At which pressure does the lattice parameter a of CoRuSi4 (R-3m) come to 3.68 Å, within 0.01 Å? This question is answered here with PBEsol calculations in VASP. Only the settings 0, 4, 8 and 16 GPa were available for the runs.

Starting at 0 GPa, the calculation returns 3.78 Å. It is known that pressure usually shortens the lattice parameters. As the current value was too high, this pointed towards 8 GPa, and that run returned 3.73 Å. Drawing a straight line through the last two results, the target would be reached at about 16.0 GPa. The closest setting available is 16 GPa, and it gives 3.68 Å. As this falls within the allowed deviation from 3.68 Å, the search stopped here, having taken three runs in total.

The following table brings together each of these runs, listed in the order they were done.

| pressure (GPa) | a (Å) |
|---|---|
| 0 | 3.78 |
| 8 | 3.73 |
| 16 | 3.68 |